### On the pressure required for a given volume per atom of Cd5HgTe6 (C2/m)

For Cd5HgTe6 (C2/m), the pressure is sought at which the volume per atom comes to 27.533 Å³, within 0.200 Å³. Each run is a calculation with PBE in VASP 6.6.1. The set of settings at which calculations were possible is limited to 0, 1, 2, 3 and 4 GPa.

The starting point is 0 GPa, for which the calculation returns 30.224 Å³.
Given that the present result is too high, and given that pressure lowers the volume per atom, the appropriate next setting is 1 GPa. It gives 29.025 Å³.
A linear estimate from the last two runs places the target near 2.2 GPa. The closest setting that can be used is 2 GPa, and there the value is 28.279 Å³.
A straight line through the preceding two runs meets the target at approximately 3.0 GPa. Since 3 GPa is the nearest setting available, the calculation is made there, giving 27.652 Å³.
This lies within the tolerance around the target of 27.533 Å³, and the search ends after four runs.